Among 11 crystals that contain carbon, one is sought whose band gap equals 0.917 eV, to within 0.050 eV. Candidates are calculated one after another with PBE+D3(BJ), using Quantum ESPRESSO 7.5. The atomic positions and cell shapes were taken from earlier relaxations carried out with PBEsol.

The table below gives the mean atomic mass, known in advance, for every candidate.

| candidate | mean atomic mass (u) |
|---|---|
| CuAsC2O6 (R-3) | 26 |
| AlInCO (P3m1) | 42 |
| Au2PbCO (Amm2) | 126 |
| Si4Ge3C (Amm2) | 43 |
| SiGe2As4CO2 (P1) | 52 |
| SiC (P6_3mc) | 20 |
| Al4C3 (R-3m) | 21 |
| K12TeSeC2 (P2/m) | 44 |
| SiC (zinc blende) | 20 |
| Si3GeSnC3 (Cm) | 39 |
| SnC (P6_3mc) | 65 |

Among crystals that contain carbon, previous calculations indicate that a higher mean atomic mass generally accompanies a smaller band gap. The search is directed accordingly.

For K12TeSeC2, the first candidate, the band gap is found to be 0.000 eV. Because this value is below the target, the next calculation concerns SiC (P6_3mc), whose mean atomic mass is lower, at 20 u. It returns 2.238 eV. According to a straight line through the two most recent results, the target corresponds to a mean atomic mass of about 34 u. The candidate closest to this value is Si3GeSnC3, with 39 u, and it produces 0.000 eV. A linear estimate from the last two results puts the target near a mean atomic mass of 31 u. Of the candidates still available, CuAsC2O6, at 26 u, is closest, and its calculation yields 0.913 eV. The value lies within the tolerance of the target, and the crystal sought has been identified after four runs.